Here 9 crystals that contain carbon are screened for a minimum direct gap of 1.432 eV, with a tolerance of 0.060 eV, by calculating one candidate after the other with revPBE in VASP 6.6.1. These calculations start from structures that had already been relaxed with PBEsol. The mean atomic mass, known beforehand for all candidates, is given in the table below.

| candidate | mean atomic mass (u) |
|---|---|
| TiSi3C4 (P3m1) | 23 |
| SiC (R3m) | 20 |
| SiC (P3m1) | 20 |
| Si2C3 (R3m) | 18 |
| AlCuC2O6 (R-3) | 21 |
| HfSi3C4 (P3m1) | 39 |
| SiC (P6_3mc) | 20 |
| ZrSiC2 (R3m) | 36 |
| ZrSi3C4 (P3m1) | 28 |

For crystals that contain carbon, earlier results show that the minimum direct gap is mostly smaller where the mean atomic mass is higher, so the search follows that trend. Starting with SiC (P3m1), the calculation gives 2.909 eV. Being too high, this calls for a candidate with a mean atomic mass that is higher. ZrSiC2, at 36 u, gives 1.053 eV. Being too low, this calls for a candidate with a mean atomic mass that is lower. ZrSi3C4, at 28 u, gives 1.232 eV. The result is too low, so a crystal whose mean atomic mass is lower comes next. That is TiSi3C4 (23 u), which gives 1.465 eV. Since this meets the target value 1.432 eV, the search is finished.